At which volume per atom does Ga (bcc) attain a pressure of -2.5 GPa (tolerance 0.3 GPa)? This is addressed with BLYP calculations performed in the unnamed plane-wave code. Calculations are available only at the following settings: 20.17, 21.047, 21.923, 22.8, 23.677 and 24.554 Å³.

Starting at 21.047 Å³, the calculation returns 1.4 GPa. The current value is too high. Since a smaller volume means a higher pressure, the next run uses 23.677 Å³ and gives -1.8 GPa. The linear estimate is 24.25 Å³. The nearest setting, 24.554 Å³, is calculated next and gives -2.5 GPa. The target of -2.5 GPa is thus reached within tolerance after three runs.